**Finding the strain along [111] under uniaxial stress that gives Si3SnC4 (P-43m) the wanted maximum zone-centre phonon frequency without LO shift**

At which strain along [111] under uniaxial stress does Si3SnC4 (P-43m) have a maximum zone-centre phonon frequency without LO shift of 807.6 cm⁻¹? We accept a deviation of 1.0 cm⁻¹. The calculations use LDA in VASP. The available settings are -1.6, -0.8, 0, +0.8 and +1.6 %. No other values can be used.

Run 1 is at -0.8 %. We get 802.0 cm⁻¹. This is too low. One run does not show which way to go. So we make a second run at +0.8 %. It gives 792.1 cm⁻¹. From the last two runs, a straight line points to about -1.71 %. We use -1.6 %, the nearest available setting. The result is 807.2 cm⁻¹. We are close enough to 807.6 cm⁻¹ now, so we stop. In total we made three runs.